**Biaxial strain in the (0001) plane as a means to set the mean nearest-neighbour distance of MnFe2 (P-3m1)**

PET-OMat-S calculations with UPET locate the biaxial strain in the (0001) plane giving MnFe2 (P-3m1) a mean nearest-neighbour distance of 2.4243 Å (tolerance 0.0030 Å). Calculations are available only at -3, -2, -1 and 0 %.

A first calculation at −1 % yields 2.4186 Å. With the value too low, the next step follows from physics: stretching a crystal usually moves its atoms apart. Hence 0 %, giving 2.4329 Å. No setting meets the target of 2.4243 Å. It lies between the results for the neighbours −1 % and 0 %, both outside tolerance. −1 % comes closest, at 2.4186 Å, and a straight line between the two gives about −0.6 %.